## Searching among films that contain phosphorus for a given work function

We now seek, among 9 films that contain phosphorus, a crystal with a work function of 4.97 eV, allowing 0.04 eV. The work function is obtained with PBE in CP2K for one candidate after another.

We begin from the mean nearest-neighbour distance of the candidates, available from earlier calculations and listed below.

```
candidate	crystal structure	film	mean nearest-neighbour distance (Å)
BP(110)	zinc blende	4.8 Å	1.9307
Ta2WPN2(10-10)	–	9 Å, P at the surface	2.1353
NbPS(001)	Immm	17.8 Å	2.4703
LaRu2P2(100)	I4/mmm	8.1 Å	2.4787
InP(110)	–	10 Å, In at the surface	2.7023
WP2(010)	Cmc2_1	22.3 Å	2.2857
NbP(110)	I4_1md	8.2 Å	2.4878
SnP(001)	rock salt	22.4 Å	2.7585
W3P2C(100)	–	9 Å, C at the surface	2.3037
```

Earlier results for films that contain phosphorus show that those with a larger mean nearest-neighbour distance mostly have a smaller work function. This guides the choice of the next candidate.

1. First we calculate NbP(110), which gives 4.06 eV.
2. The value falls short, so we pick Ta2WPN2(10-10), whose mean nearest-neighbour distance is smaller at 2.1353 Å. It yields 4.99 eV.

Since the result is within the tolerance, the search has found its crystal.